**Searching among crystals of space group Fm-3m that contain bromine for a target mean nearest-neighbour distance**

The question in this section is which of 8 crystals of space group Fm-3m that contain bromine has a mean nearest-neighbour distance of 2.891 Å, to within 0.003 Å. The mean nearest-neighbour distance was calculated one candidate at a time with PET-OMat-S+D3(BJ) in UPET.

The mean atomic mass was already available for all the candidates and is listed below.

```
candidate   mean atomic mass (u)
Cs2InAgBr6                 96.79
K2SnBr6                    75.15
Ag2SnBr6                   90.43
Cs2GePbBr6                102.51
Rb2ScAgBr6                 80.32
Cs2SnBr6                   95.99
Cs2CaZnBr6                 85.07
Rb2SnBr6                   85.45
```

The choice of candidates was guided by earlier results for crystals of space group Fm-3m that contain bromine, in which a higher mean atomic mass is mostly accompanied by a larger mean nearest-neighbour distance.

For the first candidate, Cs2InAgBr6, the mean nearest-neighbour distance is 2.960 Å. The value is above the target, so the next candidate has a lower mean atomic mass. This is Rb2SnBr6 (85.45 u), which gives 2.892 Å. The result is within the tolerance of the target, which means this is the crystal being looked for. The search took two runs.